To establish the strain along [0001] under uniaxial stress at which the transverse strain of AlB2P3 (P3m1) equaled −0.262 % to within 0.030 %, a series of PET-OMAD-S calculations was run in UPET. Only the settings -1, -0.5, +0.5 and +1 % were available for the calculations.

At −1 %, the initial run resulted in 0.247 %.

The value obtained so far was too high. Since a crystal that is stretched in one direction usually shrinks across it, the search moved to +0.5 %, which gave −0.131 %.

A straight line through the last two runs reached the target at about +1.02 %. The nearest available setting, +1 %, gave −0.256 %.

This met the target of −0.262 % within the tolerance, completing the search after three runs.